This search asks which biaxial strain in the (11-20) plane gives LiNbO3 (R3c) a density of 4.50 g/cm³, to within 0.01 g/cm³. Each step is a PET-OMat-S calculation in UPET. Each candidate setting must come from this list: -1, -0.5, 0, +0.5 and +1 %.

The search opens at 0 % with a result of 4.44 g/cm³. So far the result is too low, and physics points the way: stretching a crystal usually lowers its density. The search therefore tries −1 % and obtains 4.50 g/cm³. This result lies close enough to the target of 4.50 g/cm³, and the search ends after two runs.